Calculations with r2SCAN in the unnamed plane-wave code are used to find, among 13 crystals that contain niobium, a crystal whose formation energy equals −2.56 eV/atom to within 0.10 eV/atom. Only one candidate is calculated at a time.

For each candidate, the mean nearest-neighbour distance has been obtained in earlier calculations. These values are collected in the table below.

| candidate | mean nearest-neighbour distance (Å) |
|---|---|
| NbVO4 (Pmn2_1) | 1.90 |
| NbAl2Ir (I-4m2) | 2.73 |
| Nb6CoRh (P-4m2) | 2.62 |
| Nb2W3 (I4/mmm) | 2.77 |
| Ta2NbSbO10 (Pmm2) | 1.93 |
| Ta2NbPO10 (Pmm2) | 1.80 |
| TaNbBi2O8 (P2) | 2.00 |
| Ta3NbSi2 (Fmm2) | 2.60 |
| Nb2V2SiGe (P4mm) | 2.57 |
| Ca3NbAs2C (P-6m2) | 2.65 |
| NbCu2 (Immm) | 2.61 |
| NbMoSiC (P3m1) | 2.30 |
| NbW2 (I4/mmm) | 2.76 |

The choice of the next candidate was guided by earlier results for crystals that contain niobium, according to which the formation energy mostly rises with the mean nearest-neighbour distance. The calculation for NbW2, chosen as the first candidate, gives −0.06 eV/atom. As the value exceeds the target, a candidate with a smaller mean nearest-neighbour distance is chosen, namely NbVO4 (1.90 Å), which yields −2.70 eV/atom. Assuming a linear relation between the last two points, the target corresponds to a mean nearest-neighbour distance of roughly 1.95 Å. Among the candidates left, Ta2NbSbO10 is closest at 1.93 Å, and it yields −2.55 eV/atom. As this value lies within the tolerance of the target, the search among the crystals was concluded with this candidate.